## Matching a wanted volume per atom within crystals of two elements: a computational search

Using VASP with LAK, we calculate the volume per atom of 11 crystals of two elements, one at a time, until one reaches 24.1 Å³ within 0.7 Å³. For all candidates, the mean atomic mass is known in advance:

```
candidate           mean atomic mass (u)
SiPb3 (P3m1)                         162
MgSc (CsCl type)                      35
SiSn (NiAs type)                      73
Si5Sn3 (P3m1)                         62
AlSb (wurtzite)                       74
Ta3Nb (Fm-3m)                        159
NiCu2 (fluorite)                      62
LiNi (CsCl type)                      33
WMo3 (Immm)                          118
BiSe (rock salt)                     144
ZnAl3 (Cu3Au type)                    37
```

Among crystals of two elements, a higher mean atomic mass has mostly gone with a larger volume per atom in earlier results. We use this to pick candidates. The first result, for AlSb, is 30.8 Å³. The value is above the target. The next candidate should have a lower mean atomic mass. MgSc has 35 u, and it gives 23.6 Å³. This crystal is the one we were looking for, and the search ends here after two runs.